## Finding the right biaxial strain in the (010) plane for a chosen minimum direct gap in Ba3HfTi2O9 (Amm2)

We look for the biaxial strain in the (010) plane that gives Ba3HfTi2O9 (Amm2) a minimum direct gap of 2.77 eV, within 0.01 eV. Each run is a PBEsol calculation in VASP 6.6.1. Runs were possible at a fixed set of settings only. These were -2.25, -1.5, -0.75 and 0 %.

The first run is at 0 %. It gives 2.84 eV. With -0.75 %, the value is 2.83 eV. This setting comes next because the first run, at one end of the range, gave a value that was too high. Only one side was left to try. We keep going the same way, to -2.25 %. That gives 2.71 eV. A straight line through the last two runs hits the target at about -1.50 %. The nearest available setting is -1.5 %. It gives 2.77 eV. The target is reached, and the search ends after four runs.